The aim was a density of 5.498 g/cm³ for AlGa3O6 (Cm), with a tolerance of 0.020 g/cm³, reached by varying the biaxial strain in the (001) plane. All runs were done in VASP 6.6.1 at the PBEsol level. Runs were available for -3, -1.5, 0, +1.5 and +3 %, and only for these.

A first run was made at 0 %. It gave 5.390 g/cm³. The result up to this point was too low, and stretching a crystal usually lowers its density. The search accordingly moved to -3 %, where the value was 5.606 g/cm³. A linear estimate from the last two runs put the target at about -1.5 %. The run was made at -1.5 %, the closest setting available, and gave 5.500 g/cm³. This lay close enough to 5.498 g/cm³, and the search was ended after three runs.